Which of 9 crystals of space group I4/mmm has a density of 9.791 g/cm³, within 0.100 g/cm³? The density is calculated with PBEsol+D3(BJ) in SIESTA 5.4.2, one candidate at a time.

The table lists the known mean atomic mass of every candidate.

| candidate | mean atomic mass (u) |
|---|---|
| Mg5Zn3O8 | 27.85 |
| Na2La2NCl5 | 51.51 |
| Ca4Bi2O | 84.90 |
| Bi2SeO2 | 105.79 |
| Ca4Bi2S | 87.19 |
| Cs2NaLaBr4Cl2 | 81.82 |
| Ca2ZnN2 | 34.71 |
| Ba2PbO4 | 77.98 |
| Cd3Br4F2 | 77.20 |

Among crystals of space group I4/mmm, a higher mean atomic mass mostly goes with a higher density, according to earlier results. The search uses this. First comes Na2La2NCl5, which gives 3.295 g/cm³. Too low. Moving to a higher mean atomic mass, the next candidate is Bi2SeO2 (105.79 u), which yields 9.744 g/cm³. This crystal is the one looked for, found after two runs.